Finding the biaxial strain in the (0001) plane that gives MgGaInO4 (R3m) a chosen minimum direct gap

At which biaxial strain in the (0001) plane does the minimum direct gap of MgGaInO4 (R3m) come to 2.28 eV, within 0.01 eV? Calculations with LDA in VASP 6.6.1 give the answer. Calculations are available only at the following settings: -1.6, -0.8, 0, +0.8 and +1.6 %.

The first run, at +0.8 %, gives 2.34 eV. This value is too high. With only one run we cannot tell in which direction to move, so we try 0 % next and get 2.40 eV. A straight line through the two latest points meets the target at roughly +1.60 %, so the next run is at the nearest available setting, +1.6 %. It yields 2.28 eV. Since this is within the tolerance, the search is complete.